### Matching a required work function within a set of films with (0001) faces

Target: a work function of 4.466 eV, within 0.050 eV, among 14 films with (0001) faces. Each candidate is calculated with PBEsol in VASP 6.6.1, one after the other. The following table lists the mean nearest-neighbour distance for each candidate, taken from earlier calculations.

| candidate | crystal structure | film | mean nearest-neighbour distance (Å) |
|---|---|---|---|
| TiNi3(0001) | P6_3/mmc | 14.4 Å | 2.4540 |
| In3Ag2(0001) | P-3m1 | 11.7 Å | 2.8650 |
| Zr(0001) | P6/mmm | 11.4 Å | 2.9521 |
| SnSb(0001) | – | 7 Å, Sn at the surface | 2.8787 |
| NiPtRh(0001) | – | 13 Å, Rh at the surface | 2.5361 |
| Te(0001) | P3_121 | 15.9 Å | 2.8475 |
| Ru(0001) | – | 13 Å, Ru at the surface | 2.5842 |
| ScCd3(0001) | – | 10 Å, Cd at the surface | 2.9968 |
| LiMgCd6(0001) | – | 10 Å, Li at the surface | 3.0560 |
| CoNiPt(0001) | – | 12 Å, Pt at the surface | 2.4324 |
| CrSi2(0001) | P6_422 | 6.3 Å | 2.3990 |
| AlIn2Ni2(0001) | – | 11 Å, Al at the surface | 2.5110 |
| TaCo3(0001) | – | 10 Å, Co at the surface | 2.4829 |
| Ni3Cu2(0001) | – | 10 Å, Cu at the surface | 2.4471 |

Earlier results for films with (0001) faces show that those with a larger mean nearest-neighbour distance mostly have a smaller work function. The search uses this to choose the next candidate.

First calculated is TaCo3(0001). Its work function comes out as 5.008 eV.

The result is too high, so the next candidate has a larger mean nearest-neighbour distance: Ru(0001), with 2.5842 Å. It gives 5.142 eV.

The rule of thumb fails for Ru(0001), whose result is further from the target. Other factors besides mean nearest-neighbour distance play a part, and the search continues. To lower the result, the search moves to a larger mean nearest-neighbour distance, choosing SnSb(0001) (2.8787 Å). Its result is 4.395 eV.

Drawing a straight line through the last two results places the target near a mean nearest-neighbour distance of 2.8507 Å. Next is Te(0001) (2.8475 Å), which gives 4.465 eV.

With this value inside the tolerance, the crystal is the one sought, and the workflow finishes after four runs.